## Search among crystals that contain aluminium for a target effective electron mass

This entry searches 12 crystals that contain aluminium for one with an effective electron mass of 0.10 mₑ, within 0.02 mₑ. Candidates are calculated one by one with PBE in the unnamed plane-wave code.

From earlier calculations, the candidates have the following values of band gap.

| candidate | structure | band gap (eV) |
|---|---|---|
| AlGa4As5 | I-4m2 | 0.5 |
| Al2Ga3InN6 | P-4m2 | 1.4 |
| AlGa2As2P | Pm | 1.0 |
| Al2CuAuO4 | P-6m2 | 1.0 |
| CrAlCdS4 | Imma | 1.1 |
| Li2ScAlO4 | P-3m1 | 3.5 |
| La2Y2Al2O9 | P3m1 | 1.8 |
| Al3In3SbAs2P3 | P31m | 0.3 |
| AlGa3In2N6 | P3m1 | 0.5 |
| SrHfAl2O6 | P4/mmm | 2.2 |
| YAlO3 | Imma | 4.4 |
| AlCuSe2 | I-42d | 0.8 |

In earlier data on crystals that contain aluminium, candidates whose band gap is larger mostly also have an effective electron mass that is larger. The next pick relies on this. Al3In3SbAs2P3 is calculated first. It gives 0.07 mₑ. Too low. Next is a crystal with a larger band gap, AlGa3In2N6 at 0.5 eV. Result: 0.10 mₑ. That matches 0.10 mₑ. Search done after two runs.